We are given 14 crystals that contain zinc and need one with an elastic constant C11 of 79 GPa, to within 8 GPa. Candidates are calculated one by one using LDA in CP2K 2026.2.

The formation energy of each candidate is known from earlier calculations and is listed in the table below.

| candidate | structure | formation energy (eV/atom) |
|---|---|---|
| ZnPbSe2 | P3m1 | -0.415 |
| ZnGeTe2 | R-3m | -0.115 |
| Zn2TeSe | P3m1 | -0.519 |
| Zn5TeSe2S2 | I-4m2 | -0.706 |
| Zn5HgS6 | P3m1 | -0.810 |
| ZnSn3S4 | Pm-3m | -0.435 |
| Zn2HgBiP | P4mm | 0.136 |
| ZnHgS2 | P6_3mc | -0.572 |
| ZnGeSb2 | I-42d | 0.019 |
| ZnSiN2 | R-3m | -0.726 |
| ZnO | wurtzite | -1.644 |
| ZnO | rock salt | -1.531 |
| ZnSe | wurtzite | -0.682 |
| Zn3Cd2Se2S3 | R3m | -0.709 |

Earlier results for crystals that contain zinc show that those with a higher formation energy mostly have a lower elastic constant C11. This guides the choice of the next candidate. To start, we take Zn2TeSe, which gives 100 GPa. To bring the result down, the search picks a crystal with a higher formation energy: ZnSn3S4 (-0.435 eV/atom). It gives 158 GPa. For ZnSn3S4, the outcome runs against the tendency, so formation energy does not account for everything. The search goes on. To bring the value down, ZnGeTe2 is calculated (formation energy -0.115 eV/atom, higher): 99 GPa. Drawing a straight line through the last two points suggests a formation energy of roughly -0.007 eV/atom. We take ZnGeSb2, with 0.019 eV/atom, and obtain 85 GPa. Here we have found the crystal in question, and no further run is needed.